Calculations with PBEsol in SIESTA 5.4.2 are used to determine the biaxial strain in the (001) plane at which WMoSi2Ge2 (Cm) has a density of 9.223 g/cm³, to within 0.030 g/cm³. It should be kept in mind that the calculations were restricted to -2, -1, 0, +1 and +2 %.

We begin at -2 %, where the calculation yields 9.685 g/cm³.
The current value is too high, and the physics offers a clear guide here: stretching a crystal usually lowers its density. Following this, the search turns to 0 %, where the value is 9.365 g/cm³.
Fitting a straight line to the last two results gives an estimate of about +0.9 %. The nearest available choice is +1 %, where the calculation returns 9.209 g/cm³.
The value falls within the tolerance, and the search stops here, having used three runs.